Suppose we need the uniaxial stress of CoPtSiGe (P2_1) to be 0.62 GPa, to within 0.20 GPa. At which strain along [100] under uniaxial stress does that happen? Calculations with PBE in CP2K can tell us. For this question, the allowed settings are -2.4, -1.2, +1.2 and +2.4 %. A run at any other setting is not possible.

At -1.2 %, the first run comes out at -1.08 GPa.

So far the value is too low. Since more stretching needs more tensile stress, the next setting should lie on the side this points to, so we try +2.4 %. It gives 1.37 GPa.

Next, we draw a straight line through the last two points. It meets the target near +1.3 %, so we run at +1.2 %, the closest setting, and get 0.76 GPa.

That is within the tolerance of the target, so the search is finished.